The task is to find the biaxial strain in the (001) plane at which the density of TiSi (Cmmm) reaches 4.66 g/cm³, within 0.01 g/cm³, using PET-OMAD-S calculations in UPET. The available settings were limited to -4.5, -3, -1.5 and 0 %.

A first run is made at 0 % and gives 4.47 g/cm³. With the value too low, the choice of the next setting follows from the fact that stretching a crystal usually lowers its density. It is -3 %, with a result of 4.66 g/cm³. With this value inside the tolerance, the search stops after two runs.